# Which of the crystals of two elements has the wanted Young's modulus

Among 9 crystals of two elements, we look for one with a Young's modulus of 57.76 GPa ± 10.00 GPa. Candidates are calculated one by one with MACE-MPA-0 in MACE.

Earlier calculations give the volume per atom of each candidate:

| candidate | volume per atom (Å³) |
|---|---|
| NbAs2 (I4/mmm) | 16.933 |
| GeSn4 (R-3m) | 33.152 |
| Co4B3 (C2/c) | 8.282 |
| Ge3Pb (P-6m2) | 27.767 |
| YZr3 (Cu3Au type) | 25.050 |
| Al4Ni3 (Cm) | 13.059 |
| CuO (zinc blende) | 11.599 |
| CoRh (Fd-3m) | 13.008 |
| Fe2Ni3 (R-3m) | 11.336 |

Earlier results for crystals of two elements show that those with a larger volume per atom mostly have a lower Young's modulus. This guides the choice.

Starting with Fe2Ni3, the calculation gives 199.49 GPa. Too high, so next a crystal with a larger volume per atom: Ge3Pb, at 27.767 Å³. It gives 46.31 GPa. The last two results give a linear estimate of about 26.539 Å³ for the volume per atom. Among the rest, YZr3 (25.050 Å³) is nearest. It gives 84.30 GPa. All three runs are done, and none gives the wanted crystal. By the search rule and the results, its volume per atom should be between 25.050 Å³ and 27.767 Å³, but no untried candidate falls there. The closest result was 46.31 GPa, for Ge3Pb.